The aim is to identify which of 11 crystals that contain oxygen has a band gap of 5.93 eV within 0.20 eV. Candidates are calculated one after another with RPBE in Quantum ESPRESSO. The geometries are those obtained from an earlier relaxation with PBE. The candidates are listed below together with their mean atomic mass, which is known beforehand.

```
candidate         mean atomic mass (u)
YTaO4 (P2_1/c)                    55.6
KInBP2HO9 (P-1)                   24.8
SiO2 (I4_1/amd)                   20.0
BaPbO3 (Imma)                     78.5
WMoO6 (P4/n)                      47.0
ScFeBi2O6 (Cm)                    61.5
Sr2MgB2O6 (C2/m)                  28.8
MgSiO3 (R-3)                      20.1
TiNbV2O8 (Cmmm)                   30.9
TiZnO3 (R3c)                      32.2
TiSi3O8 (C2/m)                    21.7
```

Earlier results for crystals that contain oxygen show that those with a higher mean atomic mass mostly have a smaller band gap. This is used to guide the choice of candidates.

A first calculation is made for Sr2MgB2O6, yielding 4.82 eV. This result is below the target, so a crystal with a lower mean atomic mass is taken next: SiO2, whose mean atomic mass is 20.0 u. It gives 5.92 eV. The search ends here, since this crystal reaches the target of 5.93 eV within the tolerance after two runs.